The search concerns which of 10 crystals of space group P4/mmm has a maximum zone-centre phonon frequency without LO shift of 306.9 cm⁻¹ to within 7.0 cm⁻¹. Candidates are evaluated one by one using PBEsol in GPAW.

Below, the candidates are given with the mean nearest-neighbour distance known from earlier calculations.

\begin{tabular}{lr}
\hline
candidate & mean nearest-neighbour distance (Å) \\
\hline
TaCo2Ru & 2.61 \\
NaP & 2.79 \\
TiAl5Cu & 2.56 \\
Cs2NaBiF6 & 2.39 \\
CoWSi2Ge2 & 2.51 \\
SrCdF4 & 2.38 \\
SrAg4Se2I2 & 2.74 \\
TaNbRu2 & 2.70 \\
Zr2CuPt & 2.82 \\
CdSnSe2 & 2.88 \\
\hline
\end{tabular}

Earlier results for crystals of space group P4/mmm show that a larger mean nearest-neighbour distance mostly goes with a lower maximum zone-centre phonon frequency without LO shift, and this trend is used to guide the choice of candidates. For Zr2CuPt, chosen as the starting candidate, the maximum zone-centre phonon frequency without LO shift is found to be 224.9 cm⁻¹. The result lies below the target, and the next candidate is therefore TaCo2Ru, whose mean nearest-neighbour distance is smaller at 2.61 Å. A value of 239.9 cm⁻¹ is obtained. Since this result is too low, a crystal with a smaller mean nearest-neighbour distance is selected next: CoWSi2Ge2, with 2.51 Å, which gives 384.3 cm⁻¹. A linear estimate from the last two results puts the target near a mean nearest-neighbour distance of 2.56 Å. The nearest remaining candidate, TiAl5Cu, with 2.56 Å, yields 350.9 cm⁻¹. The search was concluded without a match. Based on the results obtained and the selection rule applied, the sought crystal is expected to have a mean nearest-neighbour distance between 2.56 Å and 2.61 Å, but no untried candidate falls within this interval. The closest result, 350.9 cm⁻¹, was obtained for TiAl5Cu.